## Search for a specified volume per atom among crystals of space group R3m

Which of 11 crystals of space group R3m has a volume per atom of 23.00 Å³, to within 0.50 Å³? To answer this, the volume per atom is calculated for individual candidates in turn, using PBEsol in VASP.

The table below lists the known mean atomic mass for each candidate.

| candidate | mean atomic mass (u) |
|---|---|
| Cd4SnTeS4 | 82 |
| AlNiCu2 | 53 |
| YSc3InN5 | 41 |
| Al3In2Sb5 | 92 |
| Mg2Zn3TeS4 | 50 |
| Zn3Cd2TeS4 | 68 |
| VMoC | 53 |
| B4As2PN | 30 |
| Ta3W2Si2C3 | 100 |
| Ga4Sb2AsP | 79 |
| Ga5In2P7 | 57 |

For crystals of space group R3m, earlier results indicate that the volume per atom is mostly larger where the mean atomic mass is higher. This trend is used to select the next candidate.

The initial candidate is Al3In2Sb5, which gives 31.35 Å³. The result lies above the target, so Zn3Cd2TeS4 is taken next because of its lower mean atomic mass of 68 u. It gives 22.92 Å³. This is the crystal that was sought, and the search ends.